**Matching a target surface energy across films that contain magnesium**

This search asks which of 12 films that contain magnesium has a surface energy of 1.512 J/m², within 0.040 J/m². We calculate the surface energy with PBEsol in SIESTA 5.4.2, one candidate at a time. The following table lists the mean nearest-neighbour distance for each candidate, taken from earlier calculations.

```
candidate       crystal structure    film  mean nearest-neighbour distance (Å)
MgGaN(100)                 P4/nmm   6.3 Å                                 1.93
LiMgSn(110)          half-Heusler   9.0 Å                                 2.78
MgNiTe4(001)               P2_1/c  13.4 Å                                 2.62
MgCdS2(11-20)                P3m1   8.2 Å                                 2.44
CaLiMg2(110)               P4/mmm  10.2 Å                                 3.07
MgF2(100)                  rutile   9.3 Å                                 1.97
MgZn3O4(010)                 Amm2   3.9 Å                                 1.92
MgPd(110)               CsCl type   6.8 Å                                 2.68
CaMg2Bi2(0001)              P-3m1  15.2 Å                                 2.97
MgZnO2(110)                P4/mmm  10.5 Å                                 2.11
Ba2Mg(101)                 I4/mcm   5.6 Å                                 3.46
LiMg(110)               CsCl type  14.5 Å                                 2.93
```

The search draws on a trend from earlier results: films that contain magnesium with a larger mean nearest-neighbour distance mostly have a lower surface energy.

We start with CaLiMg2(110), whose surface energy comes out as 0.722 J/m². The result falls short of the target. We pick MgNiTe4(001), with a smaller mean nearest-neighbour distance of 2.62 Å, and obtain 0.383 J/m². The result for MgNiTe4(001) moves away from the target, against the rule of thumb, so the mean nearest-neighbour distance is not all that counts. Since the value is too low, we move to a smaller mean nearest-neighbour distance and calculate MgZn3O4(010) (1.92 Å), which yields 3.081 J/m². A linear estimate through the last two results gives a mean nearest-neighbour distance of about 2.33 Å for the target. MgCdS2(11-20), at 2.44 Å, comes closest among those left and yields 0.533 J/m². A straight line through the last two results puts the target at a mean nearest-neighbour distance of about 2.24 Å. Among the remaining candidates, MgZnO2(110) comes nearest (2.11 Å), and it gives 1.084 J/m². To raise the value, the next candidate is MgGaN(100), with a smaller mean nearest-neighbour distance of 1.93 Å. It gives 1.519 J/m². With this result inside the tolerance, the search is complete.